### Co5Re3 (Pmm2): finding the biaxial strain in the (010) plane for a given in-plane stress

Target: an in-plane stress of 6.25 GPa for Co5Re3 (Pmm2), within 1.00 GPa. Variable: biaxial strain in the (010) plane. Method: PBEsol in VASP 6.6.1. Only the following settings are available: -2.4, -1.2, +1.2 and +2.4 %.

The first run is at +2.4 %. It gives 12.08 GPa. Because more stretching needs more tensile stress and the current value is too high, the next setting to try is +1.2 %. This yields 6.54 GPa. That meets the tolerance, and the search stops after two runs.